Among 12 crystals of space group R3m, a crystal with a minimum direct gap of 1.187 eV, within 0.100 eV, was sought. Candidates were calculated one after another using HSEsol in VASP. Structural relaxation had been done earlier with PBE, and those structures were used as input.

The table below gives the known mean atomic mass of each candidate.

```json
[
  {"candidate": "MgZnO2", "mean atomic mass (u)": 30},
  {"candidate": "LaCuNCl", "mean atomic mass (u)": 63},
  {"candidate": "Al5As3P2", "mean atomic mass (u)": 42},
  {"candidate": "Al2SbAs", "mean atomic mass (u)": 63},
  {"candidate": "B2PN", "mean atomic mass (u)": 17},
  {"candidate": "BaSrZr2O6", "mean atomic mass (u)": 50},
  {"candidate": "Zn2TeSe", "mean atomic mass (u)": 84},
  {"candidate": "AlGa2InAs4", "mean atomic mass (u)": 73},
  {"candidate": "MgAlGaO4", "mean atomic mass (u)": 26},
  {"candidate": "Hf4SeS7", "mean atomic mass (u)": 85},
  {"candidate": "GeTe", "mean atomic mass (u)": 100},
  {"candidate": "BaYbPBr", "mean atomic mass (u)": 105}
]
```

Candidates were picked using a trend seen in earlier results for crystals of space group R3m, where those with a higher mean atomic mass mostly showed a smaller minimum direct gap.

Zn2TeSe was calculated first and gave 1.308 eV. Since the last result exceeded the target, Hf4SeS7 was tried next, as its mean atomic mass of 85 u was higher. It gave 1.213 eV. This crystal met the tolerance, and the search ended with it. In total, two runs were made.